Here the target is a volume per atom of 24.47 Å³ for GaAgSe2 (I-42d), within 0.03 Å³, and the quantity we vary is the biaxial strain in the (001) plane. Calculations are done with PET-MAD-S 1.6+D3(BJ) in UPET 0.3.1. Keep in mind that calculations are available only at 0, +1.5, +3 and +4.5 %, so the answer has to be one of these settings.

A first run at 0 % gives 24.41 Å³. So far the result is too low. Recall that stretching a crystal usually gives it more volume. Following that, we try +3 % next and obtain 24.65 Å³. We now know the target lies between 0 % and +3 %. Trying +1.5 % in that interval, we find 24.55 Å³. The search ends without a match. The neighbouring settings 0 % and +1.5 % give results on either side of 24.47 Å³, and both fall outside the tolerance. Of the two, 0 % comes closest, at 24.41 Å³. Interpolating linearly between them puts the target at about +0.6 %.

To close, the table shows all runs in the order in which they were made.

| strain (%) | volume per atom (Å³) |
|---|---|
| 0 | 24.41 |
| 3 | 24.65 |
| 1.5 | 24.55 |